The question is which of 11 films with (100) faces that contain arsenic has an electron affinity of 4.605 eV, within 0.060 eV. The electron affinity is calculated with PBEsol in the unnamed code, one candidate at a time.

The table below lists the mean nearest-neighbour distance of every candidate, taken from earlier calculations.

| candidate | crystal structure | film | mean nearest-neighbour distance (Å) |
|---|---|---|---|
| Ba2CdAs2(100) | Cmc2_1 | 6.8 Å | 2.8367 |
| Ga3In2As5(100) | I-4m2 | 8.2 Å | 2.4816 |
| In2CuAsSe2(100) | I-4m2 | 4.2 Å | 2.4785 |
| Ga5Sb3As2(100) | – | 8 Å, As at the surface | 2.5180 |
| In3SbAsP(100) | Imm2 | 4.4 Å | 2.5751 |
| KAg2AsO4(100) | I-42m | 14.7 Å | 1.9724 |
| GaIn2Sb2As(100) | Imm2 | 8.8 Å | 2.5817 |
| In2BAs3(100) | Imm2 | 5.9 Å | 2.2553 |
| LiMgAs(100) | P4/nmm | 7.9 Å | 2.5213 |
| Zn2GeSnAs4(100) | I-4 | 14.4 Å | 2.4527 |
| KNa2AsO4(100) | I-42m | 14.3 Å | 1.9683 |

For films with (100) faces that contain arsenic, earlier results link a larger mean nearest-neighbour distance with a smaller electron affinity in most cases, which indicates where to look next.

The first candidate is In3SbAsP(100), with an electron affinity of 3.807 eV.

The value is too low, which points to a smaller mean nearest-neighbour distance. The next candidate, In2BAs3(100) at 2.2553 Å, gives 4.567 eV.

This crystal meets the target of 4.605 eV, so the search ends after two runs.